Calculations with PBEsol, carried out in CP2K 2026.2, are used to find the biaxial strain in the (0001) plane that brings the density of NbN (NiAs type) to 8.36 g/cm³, within 0.02 g/cm³. Of all possible settings, only 0, +1, +2 and +3 % are covered by calculations.

The first run, at +3 %, gives 8.12 g/cm³. So far the result is too low, and stretching a crystal usually lowers its density. The search therefore moves to +2 %, which gives 8.23 g/cm³. The last two runs, joined by a straight line, point to roughly +0.8 %. +1 % is the closest setting available and yields 8.35 g/cm³. With that, the result lies within the tolerance, and the search stops after three runs.